Using PW91 in GPAW 26.7.0, we calculate the minimum direct gap of 8 crystals that contain cadmium one at a time until one reaches 1.8 eV, within 0.1 eV. The structures used here had previously been relaxed with r2SCAN.

The table below lists the mean atomic mass of each candidate, which is already known.

| candidate | structure | mean atomic mass (u) |
|---|---|---|
| CaMg2CdSe4 | Cm | 64.6 |
| Mg2In2CdSiO8 | Cm | 39.1 |
| Cd4TeSeS2 | Cm | 90.0 |
| CaMg2CdS4 | Cm | 41.2 |
| CaMg2CdO4 | Cm | 33.1 |
| Tl2CdGeTe4 | I-42m | 138.0 |
| CaMg2CdTe4 | Cm | 88.9 |
| ZnCd3Te4 | Cm | 114.1 |

Among crystals that contain cadmium, a higher mean atomic mass has mostly gone together with a smaller minimum direct gap in earlier results, and the search makes use of this.

1. We begin with CaMg2CdS4, for which the calculation gives 2.6 eV.
2. Being above the target, this result leads us to CaMg2CdTe4, which has a higher mean atomic mass of 88.9 u. The calculation returns 1.8 eV.

That crystal meets the target within the tolerance, so the search concludes here, having taken two runs.